We search 17 crystals that contain tantalum for one with a formation energy of −0.7610 eV/atom, within 0.1000 eV/atom. One candidate at a time is calculated with HSE06 in the unnamed plane-wave code. Each candidate's mean nearest-neighbour distance is known from earlier calculations. The values are:

| candidate | mean nearest-neighbour distance (Å) |
|---|---|
| Ta3Rh (Pm-3n) | 2.64 |
| TaNb (R-3m) | 2.82 |
| Ta5Mo3 (P4/mmm) | 2.75 |
| ZrTaAlC (P6_3mc) | 2.38 |
| Ta5Nb3N8 (Amm2) | 2.19 |
| LaTaO4 (Cmc2_1) | 2.02 |
| Ta2VCN2 (Pm) | 2.05 |
| Ti3TaGe2 (I4mm) | 2.63 |
| TaCrN (P4/nmm) | 2.10 |
| Zr2Ta2CN (P3m1) | 2.21 |
| Hf3Ta5N8 (Amm2) | 2.21 |
| TiTaSi3Ge (C2) | 2.55 |
| Ta6Si2Ge (P-62m) | 2.63 |
| Ta6CN2 (P-31m) | 2.16 |
| ScTaO4 (P2/c) | 1.95 |
| TaNbN2 (Pbcm) | 2.19 |
| Ta3Pt (Pm-3n) | 2.66 |

The choice is guided by earlier results for crystals that contain tantalum. In these, the crystals with a larger mean nearest-neighbour distance mostly also have a higher formation energy.

We start with TiTaSi3Ge, which gives −0.4949 eV/atom.

The result is above the target. The next choice is a crystal with a smaller mean nearest-neighbour distance: ZrTaAlC, at 2.38 Å. It gives −0.7482 eV/atom.

This result is within the tolerance, so this is the crystal being sought.